The goal is a mean nearest-neighbour distance of 2.4454 Å for V3MoSe8 (C2/m), within 0.0010 Å. We vary the biaxial strain in the (001) plane and calculate with PBEsol in GPAW 26.7.0. Calculations are available only at -2.4, -1.6, -0.8 and 0 %.

Run one uses 0 % and gives 2.4622 Å.

So far the value is too high. The next setting is -1.6 %, chosen because stretching a crystal usually moves its atoms apart. It gives 2.4461 Å.

It matches the target of 2.4454 Å within the tolerance. No further runs are needed.